## Tuning the density of states near the Fermi level of ZnCu (CsCl type) by thickness of a film with (110) faces

For ZnCu (CsCl type), we seek the thickness of a film with (110) faces at which the density of states near the Fermi level equals 0.28 states/eV per atom within 0.01 states/eV per atom, using PBE calculations in GPAW. For reference, the available settings are 6.3, 10.5, 14.7 and 18.8 Å, and no others.

The first run, at 14.7 Å, gives 0.31 states/eV per atom.

With the value too high and only one point so far, we add a run at 18.8 Å, which gives 0.28 states/eV per atom.

The result meets the target within the tolerance, which ends the search after two runs.